**Worked exercise: screening crystals that contain sulfur for a given maximum zone-centre phonon frequency without LO shift**

The exercise asked which of 11 crystals that contain sulfur had a maximum zone-centre phonon frequency without LO shift of 206.9 cm⁻¹, within 10.0 cm⁻¹. The maximum zone-centre phonon frequency without LO shift was calculated with PBEsol in GPAW, one candidate at a time.

Earlier calculations had given the volume per atom for every candidate. These values are collected in the following table.

```
candidate  structure  volume per atom (Å³)
RbScS2          R-3m                23.510
ZnBeS2        P6_3mc                16.737
CuInS2         P-4m2                20.822
NaLiS2          P3m1                18.994
SiS2          P3_121                21.067
K2CdSiS4       I-42m                27.287
YTlS2           R-3m                24.951
MgZn3SeS3       P3m1                20.828
NaLiS2      P6_3/mmc                19.136
TlSbS2          R-3m                24.704
HgPbSeS         P3m1                31.735
```

For crystals that contain sulfur, earlier results indicated that a larger volume per atom mostly went with a lower maximum zone-centre phonon frequency without LO shift. We used this to choose among the candidates.

We began with NaLiS2 (P3m1) and obtained 456.0 cm⁻¹. The last value exceeded the target, so K2CdSiS4, with its larger volume per atom of 27.287 Å³, was calculated next, giving 518.9 cm⁻¹. Contrary to the rule of thumb, the value for K2CdSiS4 lay further from the target, which showed that volume per atom alone did not decide the outcome. We continued. Since the last result was too high, a candidate with a larger volume per atom was taken. For HgPbSeS (31.735 Å³), 204.0 cm⁻¹ was obtained. The result was within the tolerance of the target, which identified this crystal as the one sought.